To find a crystal with a band gap of 2.08 eV (within 0.10 eV) among 9 crystals of space group I-42d that contain selenium, I ran mBJ calculations in VASP, one candidate after another. For the geometries, I used structures that had been relaxed with r2SCAN beforehand.

The mean atomic mass of each candidate, which was already available, is shown in the table that follows.

```
candidate,mean atomic mass (u)
GaCuSe2,72.8
SnSe2,92.2
InCuSe2,84.1
TlCuSe2,106.5
CuBSe2,58.1
InAgSe2,95.2
LiAlSe2,48.0
ZnBeSe2,58.1
GaAgSe2,83.9
```

Past results for crystals of space group I-42d that contain selenium show the mean atomic mass and band gap moving in opposite directions for the most part, with a higher mean atomic mass generally meaning a smaller band gap. That shaped the order of the search. I started with GaAgSe2, which came out at 1.52 eV. That is too low, so the next candidate had a lower mean atomic mass: CuBSe2, at 58.1 u. It gave 1.98 eV. This crystal fits the target, so no further candidates needed checking.